### The biaxial strain in the (0001) plane that gives AlInAsP (P3m1) a chosen minimum direct gap

The target is a minimum direct gap of 1.28 eV for AlInAsP (P3m1), within 0.01 eV. The setting to vary is biaxial strain in the (0001) plane. Each run uses PBE in GPAW. These calculations used fixed structures. They had been relaxed earlier with PBEsol. The settings at which a calculation may be performed are restricted to -1.2, 0, +1.2 and +2.4 %.

The first run is at 0 %. It gives 1.26 eV. The value is below the target. The direction is not yet known. A second run at +2.4 % gives 1.08 eV. Wrong direction. The next setting is -1.2 %, on the opposite side. Its result is 1.28 eV. This result is within the tolerance. In total the search used three runs.

Here are all the runs described above. They are listed in the order they were made.

| strain (%) | minimum direct gap (eV) |
|---|---|
| 0 | 1.26 |
| 2.4 | 1.08 |
| -1.2 | 1.28 |